To find the shear strain between [11-20] and [0001] at which Li2AlGaGe2 (R3m) has a mean nearest-neighbour distance of 2.5712 Å (within 0.0009 Å), I ran a series of SevenNet-l3i5+D3(BJ) calculations with SevenNet. Only 0, +1.8, +3.6 and +5.4 % are available as settings for the runs.

A first calculation at +3.6 % comes out at 2.5596 Å. This falls short of the target, but one point alone does not tell the direction, so the next run is at +1.8 %. It gives 2.5661 Å. A straight line through the last two runs reaches the target at about +0.4 %. The nearest available setting is 0 %, which gives 2.5718 Å. This is close enough to the target of 2.5712 Å, and the search ends after three runs.